**Adjustment of the density of Hg2TeSe (R3m) by biaxial strain in the (10-10) plane**

The question addressed here is what biaxial strain in the (10-10) plane gives Hg2TeSe (R3m) a density of 7.668 g/cm³, within 0.009 g/cm³. It is answered by a sequence of MACE-MPA-0+D3(BJ) calculations in MACE 0.3.16. Calculations are available only at the following settings: 0, +1, +2 and +3 %.

The search begins at +2 %, where the result is 7.612 g/cm³.

So far the result is too low. It is known that stretching a crystal usually lowers its density. The search therefore moves to 0 %, which yields 7.742 g/cm³.

A straight line through the last two runs reaches the target at about +1.1 %. The nearest available setting is +1 %, which gives 7.674 g/cm³.

This value meets the target of 7.668 g/cm³ within the tolerance, which concludes the search.